**Finding the pressure that gives AlInAs2 (P-4m2) a target basal-plane lattice thermal conductivity at 300 K**

This search looks for the pressure that brings the basal-plane lattice thermal conductivity at 300 K of AlInAs2 (P-4m2) to 26.28 W/(m K) within 0.07 W/(m K), using UPET 0.3.1 with PET-MAD-S 1.6+D3(BJ). The set of settings that can be run is fixed to 0, 0.5, 1 and 2 GPa.

The first run, at 0 GPa, gives 26.76 W/(m K). With the first run at the end of the range already too high, every remaining candidate lies on one side. The workflow picks 1 GPa and obtains 26.13 W/(m K). We now know the target falls between 0 GPa and 1 GPa. At 0.5 GPa, between the two, we get 26.47 W/(m K). The closest result is 26.13 W/(m K), from 1 GPa, but it is still outside the tolerance. The target 26.28 W/(m K) lies between the results for the neighbouring settings 0.5 GPa and 1 GPa, and a linear estimate places it at about 0.78 GPa.